The aim was to find the strain along [110] under uniaxial stress at which BN (zinc blende) attained a band gap of 4.892 eV within 0.010 eV. Calculations were performed with r2SCAN in VASP 6.6.1. Only the settings -3, -2, -1 and 0 % were available for the calculations.

The first run, at −3 %, gave 4.695 eV. Since the opening run at an outermost setting fell short of the target, the search continued on the one remaining side, with −2 %, which yielded 4.799 eV.

Drawing a straight line through the last two points gave an estimate of about −1.1 %. The nearest available setting was −1 %, which gave 4.893 eV. The result was accordingly accepted as matching the target of 4.892 eV, and the search was stopped.